Screening films that contain silicon for a target ionisation energy

Which of these 10 films that contain silicon has an ionisation energy of 4.87 eV, within 0.10 eV? We calculate the ionisation energy one candidate at a time, using LAK in VASP. Structures were not relaxed in these runs. They had been relaxed earlier with r2SCAN. Earlier calculations give the band gap of each candidate:

```
candidate,crystal structure,film,band gap (eV)
SiGeO4(010),Pc,21.2 Å,3.5
Si2Ge3Sn(100),Pmn2_1,"8.1 Å, H-capped",1.7
SnSiO4(010),Cmmm,12.9 Å,2.4
SiO2(100),rutile,12.6 Å,5.7
Si5Ge(100),Imm2,"3.9 Å, H-capped",2.6
BSi2As(110),I-42d,3.6 Å,0.4
SrGaSiH(11-20),P3m1,8.3 Å,0.8
BeSiAs2(110),I-42d,3.8 Å,1.6
Si3Sn(11-20),P3m1,"4.0 Å, H-capped",3.3
MgSiN2(010),Pna2_1,16.2 Å,3.6
```

Guide for the choice: among films that contain silicon, a larger band gap has mostly come with a higher ionisation energy in earlier results.

Run 1 is SiGeO4(010). The ionisation energy comes out at 8.35 eV.

Too high. Next is a crystal with a smaller band gap: BSi2As(110), at 0.4 eV. It gives 4.90 eV.

This is the crystal in question, and the search is done.